Finding the pressure that gives V2O3 (corundum) a chosen volume per atom

The target is a volume per atom of 9.88 Å³ for V2O3 (corundum), within 0.01 Å³, and the variable to adjust is the pressure. Each run was a calculation with r2SCAN in the unnamed code. Only a fixed set of settings was available for the calculations, namely 0, 1.5, 3 and 5 GPa, so the answer has to be one of these.

I started at 0 GPa, which gives 10.00 Å³. It is known that pressure lowers the volume per atom. As the result up to this point was too high, this pointed towards 3 GPa, which gave 9.88 Å³. This lies close enough to the target of 9.88 Å³, and the search was therefore stopped after two runs.